Volume per atom of NaGaS2 (I-42d) as a function of share of Na replaced by Li

This search varies the share of Na replaced by Li for NaGaS2 (I-42d). The target is a volume per atom of 22.012 Å³, give or take 0.100 Å³. The calculations use PBEsol in VASP 6.6.1. The runs are limited to 0, 25, 50, 75 and 100 %.

A run at 100 % comes first. It gives 19.696 Å³. The first run at an extreme setting gave a value that was too low. This leaves settings on one side only. We therefore try 50 %. The result is 21.359 Å³.

A linear estimate from the last two runs points to about 30 %. We run at 25 %, the closest setting available. The result is 22.000 Å³. This falls within the tolerance of the target value, 22.012 Å³. The search ends after three runs.